The question is at which biaxial strain in the (0001) plane the volume per atom of Mg2ZnO3 (P-3m1) reaches 11.287 Å³, within 0.020 Å³. We answer it with PET-OMAD-S calculations in UPET 0.3.1. For this question, the choice is limited to -1, 0, +1 and +2 %, since those are the only settings at which runs are possible.

Run 1 is at 0 % and yields 11.169 Å³. The current value is too low, and stretching a crystal usually gives it more volume. This points to +2 % as the next setting. The run gives 11.433 Å³. A linear estimate from the last two runs puts the target near +0.9 %. We run at +1 %, the closest available setting, and get 11.297 Å³. This is acceptably close to the target of 11.287 Å³, so the search is complete.

The following table gives each run in turn, in the same order as they were made.

| strain (%) | volume per atom (Å³) |
|---|---|
| 0 | 11.169 |
| 2 | 11.433 |
| 1 | 11.297 |